Finding the biaxial strain in the (0001) plane that gives TiMoN2 (P-6) a chosen volume per atom

We want to find the biaxial strain in the (0001) plane at which TiMoN2 (P-6) has a volume per atom of 10.859 Å³, within 0.020 Å³. To find it, we use calculations with PET-OMat-S, carried out in UPET 0.3.1. Calculations are available only at the following settings: -0.8, 0, +0.8 and +1.6 %.

The search begins at 0 %, where the result is 10.602 Å³.

The value so far is too low. Since stretching a crystal usually gives it more volume, the next setting should lie on the side this indicates, so we try +1.6 %. It gives 10.851 Å³. With 10.851 Å³ at +1.6 %, the target of 10.859 Å³ is reached, after two runs in all.